The aim was to find the shear strain between [0001] and [1-100] at which the mean nearest-neighbour distance of NbCoSi (P-62m) reached 2.404 Å within 0.001 Å. This was determined from LDA calculations in GPAW. The grid of settings comprised 0, +1.12, +2.25 and +3.38 % only.

The first run, at 0 %, gave 2.407 Å.

A value that was too high came from the first run, which used an extreme setting. The remaining settings all lay on one side, so +2.25 % was taken next, with a result of 2.401 Å.

A linear estimate from the last two runs placed the target near +1.1 %, so the next run was made at +1.12 %, the closest available setting. It gave 2.404 Å.

This lay close enough to the target of 2.404 Å, and the search stopped after three runs.